# Screening crystals that contain titanium for a prescribed volume per atom

The aim is to find, among 14 crystals that contain titanium, a crystal whose volume per atom is 18.41 Å³ within 0.30 Å³. Each candidate is calculated in turn with r2SCAN+D3(BJ) in VASP 6.6.1. Below, each candidate is listed with its known mean atomic mass.

```
candidate     structure  mean atomic mass (u)
ZrHf2TiSe6S2         Cm                  86.2
TiReS4            P-3m1                  60.4
Ti2ReWS8           Pmm2                  60.2
TiS2               Pa-3                  37.3
ZrHf2TiSe8           P2                  94.0
TiBr4              C2/c                  73.5
Ti3TeSe5           P3m1                  74.0
TiNbS4            P-3m1                  44.8
TiZnAs2S8            C2                  43.3
TiMoTe2Se2         P3m1                  92.8
TiWSe4            P-6m2                  91.3
TiSnSe3S           P3m1                  72.6
Hf4TiSe10          C2/m                 103.4
ZrTi2Te2Se4        C2/m                  84.2
```

Earlier results for crystals that contain titanium show that those with a higher mean atomic mass mostly have a larger volume per atom. This guides the choice among the candidates. Candidate 1 is TiMoTe2Se2. Its volume per atom is 23.81 Å³. This result is too high, so the next candidate should have a lower mean atomic mass. It is Ti2ReWS8, with a mean atomic mass of 60.2 u, and gives 18.26 Å³. This crystal is the one that was sought. Its value matches the target of 18.41 Å³ within the tolerance.